HgTe (zinc blende): which isotropic strain gives a volume per atom of 32.4 Å³, to within 0.2 Å³? Calculations with LDA in the unnamed code should answer this. We are restricted to -3, -2.5, -2, -1.5, -1, -0.5, 0, +1, +1.5 and +3 %. Any other setting cannot be run.

First run at 0 %: 33.3 Å³. The result is too high, and a stretched lattice has more volume per atom. Moved to -2 % accordingly, which gives 31.4 Å³. From a linear estimate the target lies at about -0.95 %. The run at -1 %, as near as is available, gives 32.3 Å³. That meets the target of 32.4 Å³ within tolerance. No further runs needed.

All runs described above are listed below in the order in which they were made.

```
strain (%)  volume per atom (Å³)
0                           33.3
-2                          31.4
-1                          32.3
```